The runs below search 13 crystals that contain iodine for one whose formation energy is 0.37 eV/atom, allowing 0.07 eV/atom either way. Each run covers one candidate and uses PBEsol in GPAW.

Previous calculations provide the mean nearest-neighbour distance of each candidate. They are summarised in the table below.

| candidate | mean nearest-neighbour distance (Å) |
|---|---|
| CuAsPI (Pmm2) | 2.496 |
| Rb2CdI3Cl (Immm) | 3.044 |
| KInPI (R3m) | 2.965 |
| KCdI2Br (P4/mmm) | 3.057 |
| RbI (CsCl type) | 3.769 |
| Rb2Au2IBr5 (P1) | 2.707 |
| Rb2Ge2I3Br3 (Cm) | 2.905 |
| CsRbPtI6 (F-43m) | 2.968 |
| MgInTe2I (P2/m) | 2.865 |
| CsGeI3 (R3m) | 3.093 |
| AgAsPI (Pmm2) | 2.556 |
| KBaI2Br (P4/mmm) | 3.470 |
| NaSr2SiI (P4mm) | 3.018 |

Within crystals that contain iodine, previous results show an opposite trend between the two properties: as the mean nearest-neighbour distance increases, the formation energy mostly decreases. The next candidate is chosen with this in mind.

First, Rb2Au2IBr5 is calculated. Its formation energy is -0.96 eV/atom.

That is below the target. The next candidate therefore has a smaller mean nearest-neighbour distance: CuAsPI, at 2.496 Å, which gives 0.32 eV/atom.

With this result the search is complete. It took two runs in total.